At which biaxial strain in the (0001) plane does the density of Ti2AlCuO6 (R3) come to 4.87 g/cm³, within 0.01 g/cm³? I settle this with PBEsol calculations in the unnamed plane-wave code. I can run the calculations only at the following settings: -2.25, -1.5, -0.75 and 0 %.

I start at 0 %. The result is 4.83 g/cm³.
The last run left the value too low. Given that stretching a crystal usually lowers its density, the next setting should be -0.75 %. With it I get 4.87 g/cm³.
With this the target is met, and I close the search after two runs.